### SiC (R3m): adjusting strain along [11-20] under uniaxial stress to reach a given volume per atom

The question is which strain along [11-20] under uniaxial stress gives SiC (R3m) a volume per atom of 10.373 Å³, allowing a deviation of 0.007 Å³. I answer it with LAMMPS 22 Jul 2025, at the Vashishta level. I can only run calculations at the following settings: -0.75, 0, +0.75 and +1.5 %.

A first calculation at 0 % yields 10.321 Å³.

With the value too low at this point, I use the fact that stretching a crystal usually gives it more volume. Accordingly I run +1.5 % next, which gives 10.395 Å³.

On a straight line through the last two runs the target lies at about +1.05 %, so I go to +0.75 %, the nearest setting on offer. It gives 10.359 Å³.

I end the search without a match. Between +0.75 % and +1.5 %, two neighbouring settings, the result passes 10.373 Å³, yet both fall outside the tolerance. Of the two, +0.75 % comes closest with 10.359 Å³. Interpolating linearly, I place the target at about +1.04 %.